# Screening crystals of space group Pmc2_1 by maximum zone-centre phonon frequency without LO shift

Which of 8 crystals of space group Pmc2_1 had a maximum zone-centre phonon frequency without LO shift of 346 cm⁻¹, within 6 cm⁻¹? We calculated one candidate after another with SevenNet-0 in SevenNet 0.13.0. The bulk modulus of each candidate was known from earlier calculations:

| candidate | bulk modulus (GPa) |
|---|---|
| Ni2SiGe | 148 |
| TiRu2MoSi2 | 197 |
| ZrWSi2 | 183 |
| HfNbCo2Si2 | 202 |
| Ga2FeCo | 104 |
| Cu2BrCl | 57 |
| PtRuSiGe | 102 |
| ZrTiSi2 | 144 |

For crystals of space group Pmc2_1, a higher bulk modulus had mostly come with a higher maximum zone-centre phonon frequency without LO shift in earlier results, so the search followed that trend.

For the first candidate, ZrWSi2, the maximum zone-centre phonon frequency without LO shift came out as 405 cm⁻¹.

The value exceeded the target, so we moved to a lower bulk modulus and took ZrTiSi2 (144 GPa), which gave 390 cm⁻¹.

The result was above the target, so Ga2FeCo came next, at a lower bulk modulus of 104 GPa. It gave 239 cm⁻¹.

The search closed after three runs without a result. Judged by the values obtained and the rule guiding the search, the bulk modulus sought lay between 104 GPa and 144 GPa. None of the candidates not yet computed fell within those limits. The closest value was 390 cm⁻¹, for ZrTiSi2.